We search for the strain along [11-20] under uniaxial stress that brings the volume per atom of MgSnO3 (R32) to 11.075 Å³, allowing 0.010 Å³, using LDA in CP2K 2026.2. Calculations can be done at -2.4, -1.2, 0, +1.2 and +2.4 % only, which sets the resolution of the answer.

A first run at −1.2 % yields 10.959 Å³. The value so far is too low. Since stretching a crystal usually gives it more volume, the next run moves to 0 %. It gives 11.015 Å³. From the last two runs, a linear estimate gives +1.3 %. At +1.2 %, the closest available setting, the result is 11.075 Å³. This is within the tolerance, so the search stops here.